### Tuning the minimum direct gap of Si5SnC6 (P3m1) by changing the biaxial strain in the (10-10) plane

We searched for the biaxial strain in the (10-10) plane at which Si5SnC6 (P3m1) had a minimum direct gap of 2.28 eV, allowing a deviation of 0.01 eV. All runs used PBEsol in GPAW. We restricted ourselves to -3.6, -2.4, -1.2 and 0 %, because no calculations could be carried out at any other setting.

We began with a run at 0 %, which gave 2.38 eV. We had started at one end of the range, and the result there was already too high. Because no setting lay further out on that side, the search could only continue in the other direction. The next run used -2.4 % and returned 2.29 eV. That result fell within the tolerance of the target, and we ended the search after two runs.